Crystals that contain zinc: locating a crystal with a prescribed elastic constant C44

From 10 crystals that contain zinc, a crystal with an elastic constant C44 of 95.00 GPa, within 1.00 GPa, was sought. Each candidate was calculated individually with PET-MAD-S 1.6 in UPET. Previously calculated values of the volume per atom for the candidates are summarised below.

\begin{tabular}{lr}
\hline
candidate & volume per atom (Å³) \\
\hline
Zn2Cd2HgS5 (R3m) & 23.1 \\
Zn2AsI (P3m1) & 27.6 \\
Mg3ZnSe4 (R-3m) & 20.1 \\
ZnAu (CsCl type) & 15.6 \\
ZnO (rock salt) & 9.7 \\
Rb2CaZnBr6 (Fm-3m) & 32.4 \\
Mg3Zn3Se2S4 (P3m1) & 22.2 \\
LaZn3Si2 (P6/mmm) & 18.1 \\
MgZn2SeS2 (I-4m2) & 21.6 \\
ZnCu2SiS4 (I-4) & 17.9 \\
\hline
\end{tabular}

Earlier results for crystals that contain zinc had shown a tendency for those with a larger volume per atom to have a lower elastic constant C44, and the search made use of this.

Starting with Mg3Zn3Se2S4, we obtained 20.05 GPa.

The value was below the target. A crystal with a smaller volume per atom, ZnO at 9.7 Å³, was calculated next and yielded 95.59 GPa.

This matched the target of 95.00 GPa within the tolerance, so this crystal was the one being looked for.